Using VASP 6.6.1 with PBEsol, we determined which pressure brings the lattice parameter b of HfSn3O8 (Cmmm) to 10.1273 Å, allowing a deviation of 0.0030 Å. Runs are available at 0, 1.5, 3 and 4.5 GPa and at no other settings.

Starting at 0 GPa, we obtain 10.1499 Å. Because pressure usually shortens the lattice parameters, a result that is too high points towards 3 GPa. The calculation at that setting gives 10.1057 Å. A linear estimate based on the last two points places the target near 1.5 GPa. We therefore ran at 1.5 GPa, the closest setting available, and obtained 10.1275 Å. With the target of 10.1273 Å now matched within the tolerance, the search ends after three runs.